Task: among 11 crystals that contain aluminium, find one with a band gap of 1.16 eV (tolerance 0.10 eV). Method: WC, in SIESTA, one candidate per run. The crystal structures were relaxed beforehand with PBEsol.

Candidates and their known mean atomic mass:

| candidate | mean atomic mass (u) |
|---|---|
| AlNi3 (Cu3Au type) | 51 |
| Al4Co2RhRu (Pmm2) | 54 |
| LiAlNi4Se8 (F-43m) | 64 |
| AlIn5P6 (P-4m2) | 66 |
| AlB2N3 (I-4m2) | 15 |
| MgHfAl2O6 (I-42m) | 35 |
| AlBiO3 (R3m) | 57 |
| Al6CoCu2Ag (P3m1) | 46 |
| YAl4BN6 (P3m1) | 24 |
| Al2InN3 (P3m1) | 35 |
| YAlS3 (Imma) | 42 |

Trend for crystals that contain aluminium from earlier results: higher mean atomic mass, mostly smaller band gap. The candidates are chosen accordingly. First, AlB2N3. Result: 3.07 eV. Too high. Next candidate, higher in mean atomic mass: YAlS3 (42 u), with 1.09 eV. This meets the target of 1.16 eV, so the search ends with this crystal.